The aim is to identify, among 10 crystals that contain lithium, a crystal with a band gap of 1.21 eV within 0.20 eV, calculating the band gap of one candidate after another with LDA in GPAW. Atomic positions and cells were taken from a prior relaxation with PBEsol.

What is known beforehand is the mean atomic mass of each candidate, as given below.

```json
[
  {"candidate": "Li2NbBiO6 (R3)", "mean atomic mass (u)": 41.18},
  {"candidate": "LiAgIr2O6 (R3)", "mean atomic mass (u)": 59.52},
  {"candidate": "LiTaNbAgO6 (R3)", "mean atomic mass (u)": 48.47},
  {"candidate": "Li2TaNbS6 (P4/m)", "mean atomic mass (u)": 48.01},
  {"candidate": "LiInSe2 (I-42d)", "mean atomic mass (u)": 69.93},
  {"candidate": "LiNbO3 (R-3)", "mean atomic mass (u)": 29.57},
  {"candidate": "CaLiGa2 (F-43m)", "mean atomic mass (u)": 46.62},
  {"candidate": "LiZrSiAs (P4/nmm)", "mean atomic mass (u)": 50.29},
  {"candidate": "LiPdPt3 (P2_1/m)", "mean atomic mass (u)": 139.72},
  {"candidate": "NaLiAsPN4 (I-4)", "mean atomic mass (u)": 23.98}
]
```

The choice is guided by earlier results for crystals that contain lithium, in which the band gap mostly falls as the mean atomic mass rises.

The crystal Li2NbBiO6 comes first, and its band gap turns out to be 1.53 eV. To bring the result down, a crystal with a higher mean atomic mass is needed, and Li2TaNbS6, with a mean atomic mass of 48.01 u, gives 0.00 eV. The value is too low, which points to a lower mean atomic mass. The next choice, CaLiGa2 at 46.62 u, yields 0.00 eV. After three runs, the closest result remains that of Li2NbBiO6, at 1.53 eV. The search rule and the values obtained so far indicate that the wanted crystal has a mean atomic mass between 41.18 u and 46.62 u, and as no untried candidate lies in that range, the search ends without a match.